### How the pressure must be set to reach the wanted band gap in MgZn2SnO4 (P-42m)

Find the pressure that brings the band gap of MgZn2SnO4 (P-42m) to 0.720 eV within 0.005 eV. Calculations use PBE in VASP 6.6.1. We may carry out runs at 0, 4, 8 and 12 GPa and at no intermediate or additional settings.

Starting at 0 GPa, the calculation gives 0.784 eV. The first run, at the outermost setting, gave a value that is too high. With that, the search can only move in one direction. Next comes 4 GPa, with a result of 0.749 eV. Linearly, the target would lie at about 7.3 GPa. The closest setting available is 8 GPa. It gives 0.718 eV. That lies within the tolerance, and the search is complete after three runs.